We want the volume per atom of GeSiC2 (P-4m2) to be 11.40 Å³, give or take 0.04 Å³. The setting we change is the biaxial strain in the (100) plane. Each run is a PBEsol calculation in VASP 6.6.1. The calculations can be done at -2, -1, 0, +1 and +2 %. No other settings are available.

We start at -2 %. The result is 10.73 Å³. The last value was too low. Since stretching a crystal usually gives it more volume, the right move is toward 0 %. The result there is 11.09 Å³.

A straight line through the last two points meets the target at roughly +1.7 %. So we try +2 % next. The result is 11.47 Å³. One result at 0 % and one at +2 % bracket the target. So we go to +1 %, in between. It gives 11.28 Å³. The target of 11.40 Å³ is bracketed by +1 % and +2 %, which are neighbouring settings. Both results still fall outside the tolerance. We report +2 % as the closest, with 11.47 Å³. If we draw a straight line between the two results, the target sits at about +1.6 %.